### Elastic constant C11 among crystals that contain nitrogen

For 13 crystals that contain nitrogen, the elastic constant C11 is calculated successively with AM05 in SIESTA 5.4.2 until one is found with a value of 183 GPa, within 20 GPa. Earlier calculations provide the volume per atom of each candidate, as listed in the following table.

\begin{tabular}{lrr}
\hline
candidate & structure & volume per atom (Å³) \\
\hline
ZnSiN2 & P3m1 & 10.5 \\
YAlN2 & P4/mmm & 12.0 \\
SrGeN2 & P4/nmm & 14.2 \\
WN2 & P6\_3/mmc & 9.4 \\
YGaN2 & P-4m2 & 14.7 \\
TiHgN2 & P3m1 & 14.1 \\
TiN & rock salt & 9.4 \\
InN & wurtzite & 15.8 \\
Li2SiN2 & I4/mmm & 14.3 \\
WN & WC type & 10.1 \\
WMoN2 & P3m1 & 11.6 \\
MgSnN2 & R3m & 14.5 \\
HfN & rock salt & 11.4 \\
\hline
\end{tabular}

For crystals that contain nitrogen, the elastic constant C11 has been found in most cases to decrease as the volume per atom increases, which informs the selection of the next candidate. The first calculation concerns HfN and yields an elastic constant C11 of 629 GPa. This result is too high, so a crystal with a larger volume per atom is taken next: InN, whose volume per atom is 15.8 Å³. It gives 195 GPa. This crystal thus satisfies the condition of the search, which ends here.